Search for a given minimum direct gap among crystals of space group Cm

Which of 11 crystals of space group Cm has a minimum direct gap of 4.65 eV, within a tolerance of 0.10 eV? To answer this, the minimum direct gap is computed for each candidate in turn with PBE0@PBE in GPAW 26.7.0. The calculations rest on crystal structures obtained beforehand by relaxation with LDA. The following table lists the candidates together with their mean atomic mass, which is already known.

```
candidate,mean atomic mass (u)
Ga3AlAs4,66.98
Ga3AlN4,36.52
In2Cd3GeO8,54.82
Zn2Al3GaO8,29.24
GaIn2P3,65.38
Si7Ge3,41.45
GaB2AsN2,32.38
Cd6Te3SeS2,100.03
GaAlSb2,85.06
Zn5CdO6,44.61
Al3GaSbAs3,62.15
```

For crystals of space group Cm, the minimum direct gap has been found in most cases to decrease as the mean atomic mass increases, which informs the selection of the next candidate. For GaAlSb2, the first candidate, the minimum direct gap is found to be 1.54 eV. The value lies below the target. The next candidate is therefore Zn2Al3GaO8, with a lower mean atomic mass of 29.24 u, and its calculation yields 5.19 eV. A linear estimate from the last two results puts the target near a mean atomic mass of 37.50 u. Of the candidates still available, Ga3AlN4, at 36.52 u, is closest, and its calculation yields 4.59 eV. The result matches the target of 4.65 eV, so this crystal is the one sought, found after three runs.